# Tuning the volume per atom of GaInSb2 (P3m1) by pressure

For GaInSb2 (P3m1), we need the pressure at which its volume per atom comes to 32.40 Å³ within 0.07 Å³. We find it with PBE runs in GPAW. Only the settings 0, 0.5, 1 and 2 GPa are available for runs.

We start at 0 GPa and obtain 32.98 Å³. The value so far is too high. Since pressure lowers the volume per atom, the next run uses 0.5 GPa, which gives 32.59 Å³. Not far enough yet. The next run, at 2 GPa, yields 31.55 Å³. Drawing a straight line through the last two points puts the target near 0.77 GPa. We run the closest available setting, 1 GPa, and get 32.22 Å³. Neither 0.5 GPa nor 1 GPa, which are neighbours among the available settings, gives a result within the tolerance, although 32.40 Å³ lies between the two. Of these, 1 GPa is closer, with 32.22 Å³. A linear estimate places the target near 0.76 GPa.